The goal is to find the biaxial strain in the (0001) plane that gives Hf2Be2AlSb (P-6m2) a density of 8.978 g/cm³, within 0.007 g/cm³. Calculations with PET-OMAD-S in UPET are used for this. The set of possible settings is -1.6, -0.8, 0, +0.8 and +1.6 %, and no others can be run.

At -0.8 %, the first run gives 9.057 g/cm³.

So far the result is too high. Since stretching a crystal usually lowers its density, the next setting should be 0 %. The run with 0 % gives 8.991 g/cm³.

The last step went the right way but not far enough. The next run is therefore at +0.8 %, further on. It gives 8.974 g/cm³.

The target of 8.978 g/cm³ is met within the tolerance. The search took three runs.

Here are all the runs in the order they were carried out.

\begin{tabular}{lr}
\hline
strain (\%) & density (g/cm³) \\
\hline
-0.8 & 9.057 \\
0 & 8.991 \\
0.8 & 8.974 \\
\hline
\end{tabular}